Which of 10 sheets that contain tin has an electron affinity of 2.5 eV, within 0.1 eV? The electron affinity is calculated for one candidate at a time, with LDA in GPAW 26.7.0. Structure relaxation was done separately, with PBE+D3(BJ).

Below is the band gap of each candidate, taken from earlier calculations.

```
candidate                form  band gap (eV)
SnPb3I8          single layer          2.087
SnS2       parallel, S over S          1.334
SnP2S6               2 layers          1.076
HfSn2S6              2 layers          0.736
TiPtSnSe6            2 layers          0.401
HfSn2Se6         single layer          0.180
TiSnSe4              2 layers          0.000
HfSnS4           single layer          0.161
Na2SnH6O6            2 layers          3.536
SnSe2                3 layers          0.525
```

Earlier results for sheets that contain tin show a trend. Those with a larger band gap mostly have a smaller electron affinity. This guides the choice. We start with TiPtSnSe6. The result is 5.2 eV. Above target, so the search turns to a larger band gap. Na2SnH6O6 has 3.536 eV and gives 2.5 eV. It meets the tolerance. This crystal is the answer, found after two runs.